The task was to find the share of Se replaced by Sb at which the distance to the site's neighbours of Se5S (P1) reached 2.6962 Å, within 0.0010 Å. This was determined with optB88-vdW calculations in CP2K. Runs were restricted to 0, 4, 6.67 and 10 %.

The starting point was 10 %. The result was 2.7153 Å. Since the first run was already at the limit of the range and gave too high a value, the remaining settings all lay in one direction. 4 % was selected next. Result: 2.6927 Å. A run at 6.67 %, between 4 % and 10 %, was made next because the target lay between their results. It gave 2.6960 Å. The tolerance was met, and the search ended here.